## Tuning the volume per atom of InP (zinc blende) by strain along [001] under uniaxial stress

Objective: find the strain along [001] under uniaxial stress at which the volume per atom of InP (zinc blende) reaches 26.152 Å³ within 0.020 Å³. Each run is a rev-vdW-DF2 calculation in CP2K. Runs are available only at the following settings: -3, -1.5, 0, +1.5 and +3 %.

The first run is made at −1.5 % and gives 26.264 Å³.

Because stretching a crystal usually gives it more volume, and the value obtained so far is too high, the search moves to −3 %. This run gives 26.154 Å³.

The result agrees with the target of 26.152 Å³ within the tolerance. The search is complete after two runs.